We want the pressure at which YNbO4 (P-4m2) has a change in volume per atom of −2.45 %, to within 0.30 %. The runs use MACE-MPA-0 in MACE 0.3.16. The available settings are 4, 8, 12 and 16 GPa. There are no runs at any other setting.

We start at 16 GPa. That gives −7.57 %.

Too low at an extreme setting means the search can only move one way. The next run uses 12 GPa and returns −6.04 %.

A straight line through the last two runs reaches the target at about 2.6 GPa. The nearest available setting is 4 GPa, which gives −2.34 %.

At 4 GPa the result is −2.34 %, within the tolerance. Done after three runs.